To find the biaxial strain in the (001) plane at which SrWO4 (I4_1/a) has a density of 6.622 g/cm³ (within 0.020 g/cm³), I ran a series of r2SCAN calculations in VASP. The available settings are limited to -4.5, -3, -1.5 and 0 %, so the answer has to be taken from among these.

At -3 %, the calculation gives 6.511 g/cm³. Because stretching a crystal usually lowers its density, and the current value is too low, the appropriate next step is -4.5 %. The run there gives 6.618 g/cm³. The target is met at -4.5 %, where the calculation gives 6.618 g/cm³. In total, two runs were made.